**Finding the biaxial strain in the (001) plane that gives Mg2ZnCdO4 (Pm) a chosen volume per atom**

This section searches for the biaxial strain in the (001) plane that gives Mg2ZnCdO4 (Pm) a volume per atom of 12.749 Å³, within 0.020 Å³, using PBEsol in VASP 6.6.1. Runs are limited to -2, -1, 0, +1 and +2 %, and no other setting can be chosen.

We start at 0 % and obtain 12.877 Å³.
The current value is too high. Since stretching a crystal usually gives it more volume, the next setting has to lie on the side that corrects this, which is −2 %. It gives 12.644 Å³.
A linear estimate based on the last two runs points to about −1.1 %. At −1 %, the closest setting available, we obtain 12.761 Å³.
That is close enough: 12.761 Å³ at −1 %. The search is finished after three runs.